For Si (Pm-3m), we look for the share of Si replaced by Bi that gives a mean nearest-neighbour distance of 2.7657 Å, to within 0.0400 Å. Each run is an r2SCAN calculation in VASP. We can carry out runs at 0, 25, 62.5, 87.5 and 100 % and at no other settings.

At 100 %, the starting point, the result is 3.2525 Å. An extreme setting was used first, and it produced a value above what we want. The search can only go one way from there. The next run, with 87.5 %, gives 3.1915 Å. A straight line through the last two runs reaches the target at about 0 %. The nearest setting available is 0 %, which gives 2.5225 Å. The last two points, joined by a straight line, reach the target at about 32 %. At 25 %, the nearest setting, the result is 2.7508 Å. The search is finished, since this value is close enough to 2.7657 Å. It took four runs.

Here are all the runs from this section, arranged in the order in which they were performed.

```
share replaced (%)  mean nearest-neighbour distance (Å)
100                                              3.2525
87.5                                             3.1915
0                                                2.5225
25                                               2.7508
```